## Finding a crystal with a chosen bulk modulus among crystals that contain indium

We calculate the bulk modulus of 14 crystals that contain indium one by one with SevenNet-0 in SevenNet until one reaches 201.9 GPa within 5.0 GPa. The following table shows the formation energy of each candidate, taken from earlier calculations.

| candidate | structure | formation energy (eV/atom) |
|---|---|---|
| GaIn4As5 | Imm2 | -0.246 |
| AlInS3 | R-3 | -0.757 |
| In4C3 | R-3m | 0.907 |
| ScInSi2O7 | C2 | -2.743 |
| Sc3InN4 | Pm-3m | -1.415 |
| AlInGeSnO6 | R3 | -1.780 |
| Al5In3O12 | P1 | -2.401 |
| In4As3P | P3m1 | -0.220 |
| InGe | zinc blende | 0.163 |
| LiInO | P4/mmm | -1.145 |
| MnInNi2 | P4_2/mmc | -0.073 |
| Al2Ga3InAs2N4 | Cm | -0.306 |
| NbInO4 | P2/c | -2.209 |
| AlInO3 | Imma | -2.223 |

Among crystals that contain indium, a higher formation energy mostly goes with a lower bulk modulus, according to earlier results. The search uses this to pick the next candidate.

The search starts at MnInNi2, whose bulk modulus is 130.0 GPa. We continue with Sc3InN4, whose formation energy is lower at -1.415 eV/atom, because the last result is too low. This yields 200.5 GPa. With this value within the tolerance, the search has found its crystal after two runs.